### Selecting one of the films that contain tantalum by its density of states near the Fermi level

Among 11 films that contain tantalum, we seek one whose density of states near the Fermi level is 0.29 states/eV per atom, to within 0.02 states/eV per atom. Each candidate is calculated in turn with PBE, using VASP. Earlier work has established the mean nearest-neighbour distance of all candidates. The values are as follows.

```
candidate	crystal structure	film	mean nearest-neighbour distance (Å)
TaNbCN(11-20)	P3m1	6.0 Å	2.11
Ta2AsP(11-20)	P-6m2	5.0 Å	2.55
TaAlRu2(110)	P4/mmm	8.8 Å	2.61
Ta2W4Mo3(001)	–	14 Å, Ta at the surface	2.72
TaAl(11-20)	WC type	8.8 Å	2.78
TaSiC2(10-10)	P6_3mc	11.1 Å	1.93
TaReSi4(100)	C2/m	15.8 Å	2.55
TiTaCoRu(110)	P4mm	8.7 Å	2.56
Ta2S2O3(010)	–	13 Å, S at the surface	2.06
TaV(100)	Cmmm	8.0 Å	2.61
Ta2VC3(10-10)	P-3m1	5.4 Å	2.00
```

Since earlier results for films that contain tantalum show that a larger mean nearest-neighbour distance mostly accompanies a higher density of states near the Fermi level, we let the mean nearest-neighbour distance guide the choice.

1. Starting with TaReSi4(100), we obtain 0.37 states/eV per atom.
2. As the result is too high, we proceed to TaNbCN(11-20), whose mean nearest-neighbour distance of 2.11 Å is smaller. The calculation gives 0.65 states/eV per atom.
3. The result for TaNbCN(11-20) has moved away from the target, contrary to the rule of thumb. Evidently the mean nearest-neighbour distance is not all that determines the outcome. The search continues. Since the value is too high, the next candidate should have a smaller mean nearest-neighbour distance. We choose TaSiC2(10-10) (1.93 Å), which gives 0.29 states/eV per atom.

The value is within the tolerance of the target, and this crystal is the one sought.